Selecting from crystals that contain nitrogen by density

Calculations with r2SCAN in VASP are used to find which of 8 crystals that contain nitrogen has a density of 11.3 g/cm³. Candidates are taken one by one, and a deviation of up to 0.2 g/cm³ is accepted. For each candidate, the mean atomic mass is already available:

```
candidate,structure,mean atomic mass (u)
Sc2AlInN4,P3m1,36.0
Ti4NbN5,R-3m,35.4
Ti2VW3N6,Imm2,65.2
GaAlN2,P-4m2,31.2
Hf2Ti3NbN6,C2/m,56.5
Hf3Ti3N4O6,Cm,51.9
Ga2B2SbAsN2,Pm,48.2
YScIn2N4,I-4m2,52.4
```

Earlier results for crystals that contain nitrogen show that those with a higher mean atomic mass mostly have a higher density. This guides the choice of the next candidate.

First comes Hf2Ti3NbN6, with a density of 9.0 g/cm³. The result is below the target. A crystal with a higher mean atomic mass is next, Ti2VW3N6 at 65.2 u, and it gives 11.2 g/cm³. The result meets the target value 11.3 g/cm³. This crystal is the one sought, found after two runs.